**Target minimum direct gap of AlInAs2 (P-4m2): search over the biaxial strain in the (001) plane**

We search for the biaxial strain in the (001) plane that gives AlInAs2 (P-4m2) a minimum direct gap of 0.49 eV within 0.01 eV. The minimum direct gap is calculated with PW91 in PySCF. The structures were not relaxed with the method used here but with PBE. Only the settings -1, 0, +1 and +2 % are available for calculation.

Starting at 0 %, the result is 0.47 eV. The value is too low. The direction is not yet known, so a further run is made at +2 %. It yields 0.40 eV. The last two runs, joined by a straight line, point to about -0.6 %. The closest available setting, -1 %, gives 0.49 eV. This is within the tolerance. The search is complete.

The runs described above are summarized below in the order in which they were performed.

```
strain (%)  minimum direct gap (eV)
0                              0.47
2                              0.40
-1                             0.49
```